### In-plane stress of AlCuS2 (I-42d) as a function of biaxial strain in the (110) plane

For AlCuS2 (I-42d), the question is which biaxial strain in the (110) plane gives an in-plane stress of 2.644 GPa within 0.500 GPa. Each run is a HISS calculation in the unnamed plane-wave code. The entries for this crystal cover -3, -1.5, +1.5 and +3 % and no other settings.

At +3 %, the starting point, the result is 4.543 GPa. The current result is too high, and more stretching needs more tensile stress. The search therefore moves to +1.5 %. This gives 2.345 GPa. This is within the tolerance of the target, and the search ends after two runs.